Picking a crystal by density from among crystals that contain lithium

The question here is which of 11 crystals that contain lithium has a density of 7.02 g/cm³, within 0.20 g/cm³. We calculate the density one candidate at a time with PBEsol in GPAW. The table below gives the mean atomic mass of each candidate, which we know in advance.

```
candidate	structure	mean atomic mass (u)
LiInTe2	R3m	94
Li3Bi	P6_3/mmc	57
LiSb	P4/mmm	64
BaLi2Ga2	I4/mmm	58
Li2Sn	antifluorite	44
Na3Li3Sb2	P-6m2	42
LiAlGa	P6_3/mmc	35
Li3Os4Si3	C2/m	87
Li2InSb	P4/mmm	63
LiNbCl6	R-3	39
LiGaO2	P3m1	27
```

We can use a trend from earlier results: among crystals that contain lithium, the mean atomic mass and the density mostly rise together. So when the density should be higher, we pick a candidate whose mean atomic mass is higher.

Starting with LiAlGa, the density is 3.39 g/cm³.

This is below the target. The next crystal is LiSb, whose mean atomic mass of 64 u is higher. It gives 5.07 g/cm³.

With the value below the target, Li3Os4Si3 is tried next for its higher mean atomic mass of 87 u. The result is 11.88 g/cm³.

Let's take stock after three runs. Going by the results so far and the rule we used to steer the search, the crystal we want should have a mean atomic mass between 64 u and 87 u. None of the candidates we haven't tried yet falls in that window, so the search ends here without a match. The closest we got was LiSb, at 5.07 g/cm³.